For Y2Sc4InN7 (R3m), the question is which biaxial strain in the (11-20) plane brings the volume per atom to 12.686 Å³ within 0.040 Å³. Calculations with PET-MAD-S 1.6 in UPET were used to find out. Only a fixed set of settings was available for the calculations, namely 0, +1, +2 and +3 %, so the answer has to be one of these.

The first run, at 0 %, gives 12.405 Å³. It is known that stretching a crystal usually gives it more volume. As the result up to this point was too low, this pointed towards +1 %, which gave 12.599 Å³. The change was in the right direction but too small, so a run was made further along at +2 %, giving 12.795 Å³. The search found no setting within the tolerance. The results for +1 % and +2 %, which are neighbours, lie on either side of the target of 12.686 Å³. Of these, +1 % is closer, with 12.599 Å³. By linear interpolation, the target would be reached at about +1.4 %.